Searching among crystals that contain bismuth for a crystal with a chosen volume per atom

Which of 9 crystals that contain bismuth has a volume per atom of 14.40 Å³, to within 0.60 Å³? The volume per atom is calculated for one candidate after another with PBEsol in VASP 6.6.1.

Each candidate comes with a known mean atomic mass, listed here.

| candidate | structure | mean atomic mass (u) |
|---|---|---|
| CaTaBiO6 | F-43m | 58.4 |
| MgBi2 | Cmcm | 147.4 |
| Al3BiO6 | Cm | 38.6 |
| Y2Pt2BiSb | R3m | 149.8 |
| In3Ag3BiSb | Pmm2 | 124.9 |
| CuBiTe2 | R-3m | 131.9 |
| Li2VBiO6 | P4/m | 37.0 |
| LuAl2BiO6 | Fm-3m | 53.4 |
| SnPbBiSbCl2O4 | Cm | 79.2 |

Among crystals that contain bismuth, a higher mean atomic mass has mostly gone with a larger volume per atom in earlier results, and the choice here follows this.

A first calculation on SnPbBiSbCl2O4 yields 18.36 Å³. Too high. Next is LuAl2BiO6, whose mean atomic mass of 53.4 u is lower, with a result of 10.12 Å³. Joining the last two results by a straight line gives a mean atomic mass of about 66.8 u. CaTaBiO6, with 58.4 u, is nearest among those left and yields 14.38 Å³. Here the result is within the tolerance around the target 14.40 Å³, so this is the crystal sought.